Search among 9 crystals that contain gallium for a minimum direct gap of 3.4 eV, within 0.1 eV. Each minimum direct gap is calculated separately, with PBE in GPAW. A relaxation with PBE+D3(BJ) preceded these calculations. Candidates and their known mean atomic mass:

```
candidate    structure  mean atomic mass (u)
GaInSeS            R3m                 73.89
GaSe               R3m                 74.35
Ga4TeSe2S         P3m1                 74.56
Ga2In2TeSe3         Cm                 91.70
Ga3InSe3S         P3m1                 74.12
GaS           P6_3/mmc                 50.89
GaIn3Se3S         P3m1                 85.39
GaInSeS          P-3m1                 73.89
LiGaH4O4          P2/m                 14.47
```

For crystals that contain gallium, a higher mean atomic mass mostly goes with a smaller minimum direct gap. We use this to pick the next candidate.

The search begins with Ga4TeSe2S, whose minimum direct gap is 0.4 eV.

The result is below the target. So the next pick is LiGaH4O4, with a lower mean atomic mass of 14.47 u. It gives 3.4 eV.

The result is within the tolerance. The search ends with this crystal.